At what biaxial strain in the (010) plane does the mean nearest-neighbour distance of Ni4SiGe3 (Pm) reach 2.301 Å, to within 0.001 Å? In this example we answer that question with r2SCAN calculations in VASP 6.6.1. Runs are possible at -1.5, 0, +1.5 and +3 %, and at no other settings in between or beyond these.

The first run, at 0 %, gives 2.310 Å.

At the moment the value is too high. It helps to recall that stretching a crystal usually moves its atoms apart. Following this, we choose -1.5 %, and the result is 2.301 Å. That is close enough to the target of 2.301 Å, and we can stop.